# Finding a target volume per atom among crystals with the Heusler structure

The goal is a crystal with a volume per atom of 15.077 Å³. A deviation of up to 0.500 Å³ is accepted. There are 10 crystals with the Heusler structure to choose from. We calculate them one by one with vdW-DF-cx in VASP. The table below gives the known mean atomic mass of each candidate.

```
candidate,mean atomic mass (u)
MnCo2Si,50
InNi2Sn,88
Lu2MgAl,100
CrCo2Si,49
VCo2Si,49
Lu2MgIn,122
ScZn2Au,93
Lu2MgTa,139
AlGaNi2,54
Co2WSi,82
```

Among crystals with the Heusler structure, earlier results link a higher mean atomic mass to a larger volume per atom in most cases. This guides the search.

We start with VCo2Si. The calculated volume per atom is 11.042 Å³.

Since the result is too low, Co2WSi comes next. Its mean atomic mass of 82 u is higher. The calculation gives 11.886 Å³.

This lies below the target. We therefore try Lu2MgAl, whose mean atomic mass is higher, at 100 u. Its result is 22.524 Å³.

The last two results suggest, on a straight line, a mean atomic mass of about 87 u. So InNi2Sn comes next, with 88 u. It gives 15.279 Å³.

This is the crystal that was looked for. The search took four runs.